TiNiCu (I4mm): choosing the thickness of a film with (110) faces to obtain a given work function

The question is at which thickness of a film with (110) faces the work function of TiNiCu (I4mm) reaches 4.28 eV, to within 0.01 eV. Calculations with SIESTA at the PBE level are used to answer it. The calculations start from structures that had been relaxed with LDA. Calculations are, however, available only at 4.3, 6.5, 8.7 and 10.8 Å, so the answer must be drawn from these settings alone.

The first run, at 6.5 Å, gives 4.23 eV. The result lies below the target, but one run cannot indicate the direction to move. A second run at 10.8 Å gives 4.28 eV. The target of 4.28 eV is thereby met to within the tolerance, and the search stops here.